Crystals that contain gallium: which one has the wanted effective hole mass

The question is which of 13 crystals that contain gallium has an effective hole mass of 0.35 mₑ, within 0.02 mₑ. The effective hole mass is calculated with PBE in VASP, one candidate at a time.

Previously calculated values of the band gap are shown below. Each row is one candidate.

| candidate | structure | band gap (eV) |
|---|---|---|
| Al5GaInAs7 | Cm | 1.0 |
| Sc2GaInO6 | P-3m1 | 2.0 |
| Al3Ga2InSb6 | P1 | 0.4 |
| Ga2Te3 | Cc | 0.7 |
| ScAl3Ga2N6 | P3m1 | 2.7 |
| YSc2GaN4 | I-4m2 | 0.7 |
| Ga2BP3 | Pm | 0.7 |
| Al3GaAs3N | Cm | 0.6 |
| Sc2Ga3BN6 | Cm | 2.1 |
| Al5GaAs5P | Pmm2 | 1.3 |
| ScGa3In4N8 | Pm | 0.5 |
| Al4GaSb2As3 | R3m | 0.3 |
| AlGaIn6Se8 | Amm2 | 0.5 |

For crystals that contain gallium, earlier data link band gap and effective hole mass. A larger band gap mostly comes with a larger effective hole mass. The search follows this link.

First, ScGa3In4N8 is calculated. It gives 0.28 mₑ. The last result is too low. A larger band gap should help, so Ga2Te3 (0.7 eV) is calculated. It gives 0.20 mₑ. This goes against the rule of thumb. Ga2Te3 moved the result away from the target. Factors other than the band gap play a part. Since the value falls short, we turn to Al5GaAs5P, with a larger band gap of 1.3 eV. The result is 0.35 mₑ. The search is complete after three runs. This crystal meets the target.